### Search among films that contain cadmium for a target ionisation energy

Among 11 films that contain cadmium, one with an ionisation energy of 6.02 eV, within 0.06 eV, was sought. Each candidate was calculated in turn with WC in SIESTA 5.4.2. Earlier calculations had already given the band gap of every candidate. These values are listed below.

| candidate | crystal structure | film | band gap (eV) |
|---|---|---|---|
| Cd3Se2S(10-10) | – | 11 Å, S at the surface | 1.38 |
| Li2ZnCdP2(11-20) | R3m | 4.2 Å | 1.60 |
| CdO(110) | – | 9 Å, Cd at the surface | 0.59 |
| CdS(110) | zinc blende | 12.4 Å | 1.64 |
| Cd4PbS5(010) | C2/m | 7.8 Å | 0.82 |
| Zn3CdO4(10-10) | – | 11 Å, Cd at the surface | 0.63 |
| ZnCdTeSe(11-20) | R3m | 4.4 Å | 2.33 |
| CdCN2(110) | I-42d | 6.9 Å | 2.65 |
| Mg3ZnCd2O6(100) | – | 13 Å, Cd at the surface | 0.54 |
| CdSb(001) | Pbca | 17.1 Å | 0.42 |
| Mg2Cd3O5(110) | – | 9 Å, Mg at the surface | 0.95 |

The candidates were ordered using earlier results for films that contain cadmium: in those, a larger band gap mostly meant a higher ionisation energy. The first candidate was Cd3Se2S(10-10), with an ionisation energy of 5.92 eV. The result was too low. Next came Li2ZnCdP2(11-20), with a larger band gap of 1.60 eV, which gave 4.05 eV. Against the rule of thumb, Li2ZnCdP2(11-20) took the result further from the target. The band gap was clearly not the only factor, and the search continued. Being too low, the result pointed to a larger band gap. CdCN2(110) (2.65 eV) was calculated next and gave 6.04 eV. The crystal sought had been found, after three runs.